Using GPAW 26.7.0 with PBEsol, we search for the share of Mo replaced by Fe giving MoC (WC type) a distance to the site's neighbours of 2.127 Å, within 0.003 Å. Any run has to use one of 0, 5.56, 12.5 and 25 %.

We start at 0 % and obtain 2.180 Å. Because the first run already sat at one end of the range and came out too high, the search can only move to one side. With 5.56 %, the result is 2.138 Å. The direction was right, so we push on to 12.5 %, which gives 2.136 Å. Still short of the target, though in the right direction, we continue to 25 % and get 2.128 Å. Target reached: 25 % gives 2.128 Å, using four runs in total.

Each of the runs just described is listed below, in the order in which it was made.

```
share replaced (%),mean distance to neighbours (Å)
0,2.180
5.56,2.138
12.5,2.136
25,2.128
```